Exercise: a search through films with (010) faces for a chosen ionisation energy

In this exercise, we search 13 films with (010) faces for one with an ionisation energy of 6.133 eV, to within 0.100 eV. Each candidate is calculated separately with LDA in GPAW 26.7.0. The structures used here come from an earlier relaxation with r2SCAN. We start from the band gap of each candidate, which earlier calculations provide. The values are collected below.

| candidate | crystal structure | film | band gap (eV) |
|---|---|---|---|
| Ag4TeSe(010) | Pc | 8.7 Å | 0.53 |
| HfTiSe4(010) | P2_1/m | 7.7 Å | 0.75 |
| Al2InSb3(010) | Imm2 | 13.3 Å | 0.65 |
| SiGe5(010) | Imm2 | 18.2 Å, H-capped | 0.53 |
| PbO2(010) | Pbcn | 8.9 Å | 0.24 |
| Si4GeSn(010) | Imm2 | 12.0 Å, H-capped | 0.49 |
| OsP2(010) | Pnnm | 14.7 Å | 0.50 |
| ZrHfO4(010) | Pmmn | 7.1 Å | 3.32 |
| PbF2(010) | Pnma | 3.9 Å | 4.66 |
| Al3Ga2P5(010) | Cm | 3.9 Å | 2.09 |
| MgZn2CdS4(010) | Cm | 9.8 Å | 2.25 |
| PbCl2(010) | Pnma | 6.7 Å | 2.63 |
| GaIn2SbAs2(010) | Imm2 | 12.9 Å | 0.47 |

For films with (010) faces, a larger band gap mostly goes with a higher ionisation energy, according to earlier results. This helps us decide which candidate to try. We start with SiGe5(010). Its ionisation energy is 4.252 eV. We need a higher result, which points to a larger band gap. PbCl2(010), with 2.63 eV, gives 7.499 eV. Fitting a straight line through the last two results, the target lies near a band gap of 1.75 eV. So we try Al3Ga2P5(010), with a band gap of 2.09 eV, and obtain 6.074 eV. The result is within the tolerance, and this crystal is the one the search was after.